To determine which of 13 crystals that contain silicon has a longitudinal speed of sound of 6.382 km/s (tolerance 0.100 km/s), successive SevenNet-l3i5 calculations were performed in SevenNet, one candidate at a time.

The mean atomic mass, which is already known for every candidate, is listed below.

| candidate | mean atomic mass (u) |
|---|---|
| NiPdPt2Si4 (Pm) | 83.5 |
| SiSn (wurtzite) | 73.4 |
| V4Co2Ni2Si3Ge (Fmm2) | 49.7 |
| HfWSiC (R3m) | 100.6 |
| Sc2HfSiO7 (Cm) | 37.1 |
| BaGa2Si2O8 (P-3) | 35.5 |
| ScVSi2S2 (P4mm) | 36.0 |
| Si2Sn3C (I-4m2) | 70.7 |
| WSiC2 (Pm) | 59.0 |
| Sc2SiSnO7 (Cm) | 31.7 |
| Zn4SiGeO8 (I-4) | 35.0 |
| FeSiGe (I4/mmm) | 52.2 |
| Si2As2O (Cmc2_1) | 44.4 |

In previous work on crystals that contain silicon, crystals with a higher mean atomic mass were found for the most part to have a lower longitudinal speed of sound. This observation informed the order in which candidates were examined. The search started with HfWSiC, yielding 4.840 km/s. With the result below the target, the search moved to Si2Sn3C, whose mean atomic mass is lower at 70.7 u, and obtained 4.388 km/s. Against expectation, Si2Sn3C took the value further from the target. The mean atomic mass therefore does not determine the outcome on its own, and the search proceeded. Since the value was too low, Sc2SiSnO7 was calculated next, its mean atomic mass of 31.7 u being lower. The result was 6.778 km/s. Joining the last two results by a straight line gives a mean atomic mass of approximately 38.2 u for the target. The candidate nearest to this, Sc2HfSiO7 (37.1 u), returned 6.260 km/s. A linear estimate based on the two latest results puts the target near a mean atomic mass of 35.8 u. The nearest remaining candidate is ScVSi2S2, with 36.0 u, which yielded 6.378 km/s. This crystal thus satisfies the target of 6.382 km/s and concludes the search.